**Which biaxial strain in the (100) plane gives Al2NiCu (P4/mmm) the right volume per atom**

Here we're looking for the biaxial strain in the (100) plane that gives Al2NiCu (P4/mmm) a volume per atom of 12.36 Å³, within 0.01 Å³. The calculations are done with PBEsol in the unnamed code. We can only run it at -1, -0.5, 0, +0.5 and +1 %, so those are the settings to pick from.

At 0 %, the result is 12.25 Å³.
The value so far is too low, and we know that stretching a crystal usually gives it more volume. That points us to +1 %, which gives 12.36 Å³.
This result meets the target within the tolerance, and with two runs made, we're finished.